## Matching a wanted band gap within crystals that contain oxygen

Which of 13 crystals that contain oxygen has a band gap of 2.916 eV, within 0.200 eV? Candidates are calculated one at a time, using PBE+D3(BJ) in CP2K. Structure relaxation used a different method: PBEsol.

The table below gives the known mean atomic mass of each candidate.

```
candidate          mean atomic mass (u)
SiO2 (P3_221)                        20
CaLiGeHO4 (P2_1)                     23
Rb2Ag2SiGeO6 (C2)                    49
Na6Te5O (P31m)                       66
Ag2O (Pn-3m)                         77
NaP2HO6 (R32)                        18
GeO2 (P6_3/mmc)                      35
BNO4 (I-4)                           15
Al3GaO6 (R3)                         25
Cd4SiSnO8 (I-4)                      52
LaAl2BiO6 (I-42m)                    50
Ca2As2O7 (C2/m)                      31
K3NaS2O8 (P-3m1)                     24
```

Earlier results cover crystals that contain oxygen. In these, the band gap is mostly smaller where the mean atomic mass is higher. The search uses this as a guide.

K3NaS2O8 is calculated first. It gives 5.591 eV. That is too high. The next candidate has a higher mean atomic mass: Rb2Ag2SiGeO6, at 49 u. It gives 1.504 eV. Fitting a straight line to the last two points gives a mean atomic mass of about 40 u. GeO2, at 35 u, is the nearest match left. It yields 2.849 eV. This crystal fits the requirement. No further candidates are needed.